Which of these 12 crystals that contain germanium has a density of 11.9 g/cm³, within 0.3 g/cm³? I calculate the density one candidate at a time, with r2SCAN in the unnamed code. Each candidate with its known mean atomic mass:

| candidate | structure | mean atomic mass (u) |
|---|---|---|
| Si3Ge2 | R-3m | 46 |
| TiWGe | R3m | 101 |
| Hf6Ta2Si2GeC | C2 | 131 |
| Nb3GeO8 | P4/mmm | 40 |
| Ni8Si3Ge5 | Pm | 57 |
| NiPt7Si7Ge | Pm | 106 |
| SrGe2PbO6 | P4/mmm | 54 |
| CoPtSiGe | Pm | 89 |
| HfCo6Ge6 | P6/mmm | 74 |
| NbWSi2Ge2 | Amm2 | 80 |
| WGe2 | I4/mmm | 110 |
| GeB4 | R-3m | 23 |

My choice follows earlier results for crystals that contain germanium, in which the density is mostly higher where the mean atomic mass is higher. The first calculation, for NbWSi2Ge2, gives 8.9 g/cm³. That is below the target. Next is WGe2, with a higher mean atomic mass of 110 u. Result: 12.1 g/cm³. That matches 11.9 g/cm³, so the search ends here.